Sought: a crystal among 11 crystals that contain bismuth whose maximum zone-centre phonon frequency without LO shift is 745.36 cm⁻¹, within 20.00 cm⁻¹. The maximum zone-centre phonon frequency without LO shift is obtained with LDA in SIESTA, for one candidate at a time. Listed below, for each candidate, is the volume per atom as obtained in earlier calculations.

```
candidate     structure  volume per atom (Å³)
InIrBi     half-Heusler                 22.59
Zn2BiBr            P3m1                 29.46
Na6BiSb           P-6m2                 28.13
Ge2Bi2Se5         P-3m1                 25.11
NbBiC2              R3m                 18.35
TaBiC2              R3m                 18.37
KMgBi            P4/nmm                 31.50
PbBiClO2           Cmcm                 18.83
InAu4Bi              R3                 19.85
BiTe          rock salt                 32.59
Bi3Sb                Pm                 33.21
```

In the earlier results for crystals that contain bismuth, the maximum zone-centre phonon frequency without LO shift was mostly lower for crystals whose volume per atom is larger. This trend guided the order in which candidates were examined.

The search begins with PbBiClO2, which gives 537.50 cm⁻¹.

A crystal with a smaller volume per atom is required, as the last value is too low. NbBiC2, whose volume per atom is 18.35 Å³, yields 726.34 cm⁻¹.

The target 745.36 cm⁻¹ is thereby met, so this crystal was taken as the one looked for.